### Tuning the effective hole mass of SrBiSbO6 (P312) by pressure

We search for the pressure that brings the effective hole mass of SrBiSbO6 (P312) to 3.3 mₑ, with a tolerance of 0.1 mₑ. Each run uses PBEsol in VASP 6.6.1. The calculations can be set up for the following settings and no others: 0, 5, 10, 15 and 20 GPa.

The first run, at 0 GPa, gives 3.7 mₑ. The first result, taken at an end of the range, was too high. This leaves only one direction open. Running with 5 GPa gives 3.3 mₑ. This meets the target of 3.3 mₑ within the tolerance, and the search stops.